### Searching among films with (11-20) faces for a chosen surface energy

Which of 15 films with (11-20) faces has a surface energy of 0.604 J/m², within 0.100 J/m²? To answer this, the surface energy of one candidate after another is calculated with PBE in the unnamed code. Previous calculations supply the mean nearest-neighbour distance of all candidates, as shown in the table below.

| candidate | crystal structure | film | mean nearest-neighbour distance (Å) |
|---|---|---|---|
| SiGe6C(11-20) | P3m1 | 9.6 Å | 2.264 |
| RuBiO3(11-20) | R3c | 11.6 Å | 2.074 |
| InBPN(11-20) | P3m1 | 8.4 Å | 1.770 |
| Nb3CN2(11-20) | P-6m2 | 7.5 Å | 2.140 |
| ZnCdSe2(11-20) | R3m | 8.4 Å | 2.490 |
| Mg3HgSeS3(11-20) | P3m1 | 4.1 Å | 2.480 |
| MgZn3O4(11-20) | R-3m | 7.6 Å | 2.052 |
| HfTaNb2C3(11-20) | R3m | 6.3 Å | 2.118 |
| MoSiC2(11-20) | P3m1 | 7.8 Å | 1.897 |
| CoCu(11-20) | WC type | 7.5 Å | 2.396 |
| WN(11-20) | WC type | 7.2 Å | 2.139 |
| NbN(11-20) | NiAs type | 6.0 Å | 2.076 |
| Mg2Cd2TeSe3(11-20) | P3m1 | 8.8 Å | 2.606 |
| SrPbCl4(11-20) | R-3m | 7.5 Å | 2.961 |
| AlIn4Sb3N2(11-20) | R3m | 4.1 Å | 2.343 |

Earlier results for films with (11-20) faces show that those with a larger mean nearest-neighbour distance mostly have a lower surface energy. This trend guides the choice of the next candidate. For Mg2Cd2TeSe3(11-20), the first candidate, the result is 0.259 J/m². The result lies below the target, so the next choice is ZnCdSe2(11-20), with a smaller mean nearest-neighbour distance of 2.490 Å. This gives 0.242 J/m². The calculation for ZnCdSe2(11-20) did not follow the rule of thumb, as its result lies further from the target. The mean nearest-neighbour distance is thus only a rough guide, and the search proceeds. To raise the value toward the target, we move to a smaller mean nearest-neighbour distance with AlIn4Sb3N2(11-20), whose mean nearest-neighbour distance is 2.343 Å. Its result is 0.126 J/m². The result for AlIn4Sb3N2(11-20) went in the opposite direction to what the rule of thumb suggests, so the mean nearest-neighbour distance is not the whole story. We go on with the search. As the result falls short of the target, we turn to a crystal with a smaller mean nearest-neighbour distance, namely Nb3CN2(11-20) (2.140 Å), which yields 2.727 J/m². Joining the last two results with a straight line points to a mean nearest-neighbour distance of about 2.306 Å. Among those still untried, SiGe6C(11-20) (2.264 Å) is nearest, and its result is 0.633 J/m². That value is close enough to the target of 0.604 J/m², so this crystal is the one sought.